## Screening crystals of space group P3m1 for a target mean nearest-neighbour distance

Target: a mean nearest-neighbour distance of 1.8940 Å, within 0.0300 Å, among 13 crystals of space group P3m1. Candidates are calculated one at a time with MACE-MPA-0+D3(BJ) in MACE 0.3.16. Candidates, with mean atomic mass as already known:

```
candidate    mean atomic mass (u)
PtSnS4                         74
Al2GaAs3                       58
Al2GaSb3                       81
Zn5CdS6                        53
ScGa2N3                        38
Si5SnC6                        28
BaSiN2                         48
Zn2PCl                         49
CdHg2Se3                      125
Zn2CdSe3                       80
W4SeS7                         87
Mo2TeSe2S                      85
Ga2Tl2TeSe3                   114
```

Earlier results for crystals of space group P3m1 show that those with a higher mean atomic mass mostly have a larger mean nearest-neighbour distance. This guides the choice of candidates.

Candidate 1, Al2GaSb3: mean nearest-neighbour distance 2.6545 Å. Too high. Next is Si5SnC6, with the lower mean atomic mass of 28 u, giving 1.8995 Å. This crystal matches the target of 1.8940 Å. The search ends after two runs.